This section looks for the shear strain between [001] and [010] that gives ScAl2InN4 (P2/m) a mean nearest-neighbour distance of 2.1025 Å, within 0.0005 Å. All runs use PBEsol in VASP. Calculations are available only at 0, +1.2, +2.4 and +3.6 %.

Run 1 is at 0 % and gives 2.1084 Å. The first run used an extreme setting. Its value was too high. Only settings on one side remain. The next run uses +1.2 %. It gives 2.1058 Å. By a straight line through the last two results, the target lies at about +2.7 %. Of the available settings, +2.4 % is nearest. It yields 2.1026 Å. The tolerance is met. The search took three runs in total.

All runs are collected in the following table. They appear in the order in which they were carried out.

| strain (%) | mean nearest-neighbour distance (Å) |
|---|---|
| 0 | 2.1084 |
| 1.2 | 2.1058 |
| 2.4 | 2.1026 |